Suppose we want the ionisation energy of Si (diamond) to be 4.687 eV, within 0.010 eV. At which thickness of a hydrogen-capped film with (111) faces does this happen? We find out through calculations with PBEsol, run in GPAW. The geometry of each crystal was taken from a previous relaxation, which used PBE as its method. Only 6.3, 9.5, 12.6 and 15.8 Å are available as settings for the runs, and any answer must be chosen from among them.

We begin with a first run at 15.8 Å, which gives 4.589 eV.

Since the first run sat at the edge of the available settings and its value was too low, all remaining candidates lie on one side. Of these, 9.5 Å comes next, and it gives 4.690 eV. That result is close enough to the target, 4.687 eV, and the search ends after two runs.